Using PBEsol in GPAW 26.7.0, we calculate the density of one candidate after another from 13 crystals of space group Cm until one comes within 0.20 g/cm³ of 4.27 g/cm³.

The table below gives the mean atomic mass of each candidate, which is known in advance.

```
candidate      mean atomic mass (u)
Li4Al2Ga4GeSn                    46
Mo2As3P                          75
TaNb2P3                          77
Ni7IrSi8                         52
Si3Ge4Sn3                        73
Ni3Cu5                           62
MnCd2Te3                        110
Ge2TeS                           76
ScAl4InN6                        29
Al5Ni2CuPtIr                     70
Al2B3As5                         46
Si4GeSn7C4                       66
Nb2W2Mo                         130
```

For crystals of space group Cm, previous results indicate that the density is mostly higher where the mean atomic mass is higher. The search makes use of this when choosing the next crystal.

For the first candidate, Si4GeSn7C4, the density comes out at 6.05 g/cm³.

The result is above the target. We therefore move to a lower mean atomic mass and take Al2B3As5 (46 u), which gives 4.51 g/cm³.

As the result lies above the target, the next choice is ScAl4InN6, with a lower mean atomic mass of 29 u. It gives 4.14 g/cm³.

This is the crystal that was sought, so the search stops after three runs.